The aim is to find the biaxial strain in the (001) plane that brings the volume per atom of VCrNi8 (P4/m) to 10.67 Å³, to within 0.02 Å³. Calculations use HSE06 in the unnamed code. We can run at -2.4, -1.2, 0, +1.2 and +2.4 % only.

We start at −2.4 % and obtain 10.41 Å³. So far the result is too low. Given that stretching a crystal usually gives it more volume, 0 % is the natural next step, and it gives 10.58 Å³. Linearly, the last two runs point to about +1.3 %. Running at +1.2 %, the nearest available, yields 10.66 Å³. The target of 10.67 Å³ is thus met within the tolerance after three runs.